**A crystal with a prescribed elastic constant C33 from among crystals of space group R-3**

Which of 10 crystals of space group R-3 reaches an elastic constant C33 of 226.2 GPa, within 5.0 GPa? To answer this, I computed the elastic constant C33 of one candidate at a time with PBEsol in VASP 6.6.1.

Earlier calculations provide the formation energy for each of the candidates. These values are collected in the table below.

```
candidate  formation energy (eV/atom)
CaSnB2O6                       -2.511
YScO3                          -3.626
MgSnSe3                        -0.655
AlGaSe3                        -0.611
MgSiO3                         -2.868
MgHfB2O6                       -2.940
MgHfSe3                        -1.242
AlInSe3                        -0.640
MgSiSe3                        -0.640
Na2SnTeO6                      -1.551
```

Within crystals of space group R-3, earlier calculations show that the elastic constant C33 mostly moves against the formation energy, such that a higher formation energy means a lower elastic constant C33. The search followed this trend. The first candidate was AlGaSe3, for which I obtained an elastic constant C33 of 129.4 GPa. This is too low, so I turned to a crystal with a lower formation energy: Na2SnTeO6, whose formation energy is -1.551 eV/atom. It gave 225.0 GPa. This crystal is therefore the one I was looking for.